Task: among 10 crystals that contain magnesium, find one with a minimum direct gap of 2.12 eV ± 0.06 eV. Candidates are calculated one by one with r2SCAN in VASP. Values of mean nearest-neighbour distance for the candidates are known from earlier calculations and are given in the following table.

| candidate | structure | mean nearest-neighbour distance (Å) |
|---|---|---|
| MgPbTeSe | P3m1 | 2.723 |
| Mg3ZnSi2Sn2O12 | P1 | 1.830 |
| MgSnO2 | P2_1/m | 2.028 |
| MgZn2SeS2 | P3m1 | 2.381 |
| Sr2MgWO6 | Fm-3m | 2.106 |
| Mg6TeSeO12 | R-3 | 1.904 |
| La2MgWO6 | R-3 | 2.105 |
| Mg2ZnO3 | P-6m2 | 2.007 |
| Mg2SnF6 | P-62m | 2.046 |
| MgCdO2 | P4/nmm | 2.114 |

The selection was guided by earlier results for crystals that contain magnesium, according to which those with a larger mean nearest-neighbour distance mostly have a smaller minimum direct gap.

1. First run, Mg2SnF6: minimum direct gap 4.59 eV.
2. Above target, hence a candidate with a larger mean nearest-neighbour distance: MgPbTeSe (mean nearest-neighbour distance 2.723 Å) gives 2.08 eV.

This matches the target within the tolerance, and the search ends with this crystal.